We have 9 crystals of two elements. We want one with a longitudinal speed of sound of 8.42 km/s, give or take 0.20 km/s. Each candidate is calculated separately with PET-MAD-S 1.6 in UPET. For each candidate, the mean atomic mass is already known. Here it is:

| candidate | mean atomic mass (u) |
|---|---|
| TiO2 (I4_1/amd) | 26.6 |
| Ga13C2 (R-3m) | 62.0 |
| Mg5Cd (P-62m) | 39.0 |
| Ag2Pt3 (C2/m) | 160.2 |
| Al5Pt (I4/mcm) | 55.0 |
| NbN (I4_1md) | 53.5 |
| SiC (P3m1) | 20.0 |
| Ag3Pt (Pmmm) | 129.7 |
| HfAl2 (P6/mmm) | 77.5 |

For crystals of two elements, a higher mean atomic mass mostly goes with a lower longitudinal speed of sound. That is what earlier results show. So it guides which candidate we pick.

Take Ag3Pt first. It gives 3.44 km/s. That is too low. So we want a crystal whose mean atomic mass is lower. We take NbN, with a mean atomic mass of 53.5 u. It gives 8.46 km/s. This meets 8.42 km/s within the tolerance. So the search has found its crystal.